At which strain along [110] under uniaxial stress does the density of Ba2TiSnO6 (Fm-3m) reach 6.880 g/cm³, within 0.008 g/cm³? We answer this with PBEsol calculations in VASP. Runs can be carried out only at -4.5, -3, -1.5 and 0 %, with no intermediate settings.

The first run, at 0 %, gives 6.729 g/cm³. The value obtained so far is too low. It is known that stretching a crystal usually lowers its density, so the search moves to -3 % and obtains 6.831 g/cm³. A straight line through the last two runs reaches the target at about -4.4 %. The nearest available setting, -4.5 %, gives 6.881 g/cm³. This value falls inside the tolerance, which concludes the search.